**Matching a target volume per atom within a set of crystals of four elements**

This search examines 12 crystals of four elements for a volume per atom of 12.241 Å³, with a tolerance of 0.700 Å³. Each candidate is calculated individually with PBE, using VASP 6.6.1.

Known values of the mean atomic mass are listed for each candidate in the table below.

```json
[
  {"candidate": "Ta3GeS4O", "structure": "P-6m2", "mean atomic mass (u)": 84},
  {"candidate": "Mn2Fe3CoNi4", "structure": "P4mm", "mean atomic mass (u)": 57},
  {"candidate": "Si3Ge2PbC2", "structure": "P3m1", "mean atomic mass (u)": 58},
  {"candidate": "Sn8Sb4Br3Cl", "structure": "R-3m", "mean atomic mass (u)": 107},
  {"candidate": "NbCu2SbO6", "structure": "R-3", "mean atomic mass (u)": 44},
  {"candidate": "Zn6NiIr5B3", "structure": "Cmcm", "mean atomic mass (u)": 96},
  {"candidate": "Y3Sc2Al2N7", "structure": "R3m", "mean atomic mass (u)": 36},
  {"candidate": "Mn5CoPd10Sn4", "structure": "R-3m", "mean atomic mass (u)": 94},
  {"candidate": "AlPb2BiO6", "structure": "Fm-3m", "mean atomic mass (u)": 75},
  {"candidate": "Fe2SnPbO6", "structure": "P4/mmm", "mean atomic mass (u)": 53},
  {"candidate": "Al4Bi2SbP", "structure": "P3m1", "mean atomic mass (u)": 85},
  {"candidate": "Sr2CaZr2O7", "structure": "I4mm", "mean atomic mass (u)": 42}
]
```

Among crystals of four elements, a higher mean atomic mass has in earlier results mostly gone with a larger volume per atom, and the selection is guided accordingly.

Sr2CaZr2O7 is calculated first. Its volume per atom is 14.963 Å³. As the result exceeds the target, the next candidate should have a lower mean atomic mass. Y3Sc2Al2N7, at 36 u, is chosen and yields 12.015 Å³. This crystal therefore meets the target of 12.241 Å³, and the search concludes after two runs.